# Density of TiWO5 (I4mm) as a function of pressure

At which pressure does the density of TiWO5 (I4mm) come to 4.49 g/cm³, within 0.01 g/cm³? I used LDA calculations in GPAW 26.7.0 to find out. Calculations are possible at 0, 1.5, 3 and 6 GPa only, and at no other setting.

At 0 GPa, the first run gives 4.39 g/cm³. The current value is too low. From physics, pressure raises the density. The next setting is therefore 1.5 GPa, and there the value is 4.44 g/cm³.

A straight line through the two latest runs points to about 3.0 GPa. The nearest available setting is 3 GPa, where I obtained 4.49 g/cm³. This is within the tolerance, so I ended the search here.

The following table repeats each run described above, in the sequence in which it was made.

| pressure (GPa) | density (g/cm³) |
|---|---|
| 0 | 4.39 |
| 1.5 | 4.44 |
| 3 | 4.49 |